**Searching among crystals that contain titanium for a given elastic constant C44**

Which of 10 crystals that contain titanium has an elastic constant C44 of 119 GPa, to within 5 GPa? The elastic constant C44 is calculated with PET-MAD-S 1.6+D3(BJ) in UPET 0.3.1, one candidate at a time. We begin with the volume per atom of each candidate, known from previous calculations and set out below.

| candidate | volume per atom (Å³) |
|---|---|
| SrTiO3 (cubic perovskite) | 11.80 |
| TiAsCl (P3m1) | 20.60 |
| CaTiO3 (cubic perovskite) | 11.31 |
| PbTiO3 (P4mm) | 12.57 |
| TiSnS4 (P3m1) | 21.26 |
| Rb4TiPtCl12 (P-3m1) | 26.66 |
| TiSn4Se2S8 (P3m1) | 22.79 |
| BaTiO3 (cubic perovskite) | 12.61 |
| Hf3TiSe4S4 (P3m1) | 22.84 |
| TiSi4GeN8 (F-43m) | 8.86 |

Previous results for crystals that contain titanium suggest that a larger volume per atom generally accompanies a lower elastic constant C44. The choice of candidate is guided by this. Starting with Rb4TiPtCl12, the calculation gives 3 GPa. To bring the value up, we move to TiAsCl, whose volume per atom of 20.60 Å³ is smaller. Its result is 17 GPa. Since the value is too low, we choose SrTiO3, with a smaller volume per atom of 11.80 Å³, and obtain 116 GPa. That matches the target of 119 GPa, so this crystal is the one sought.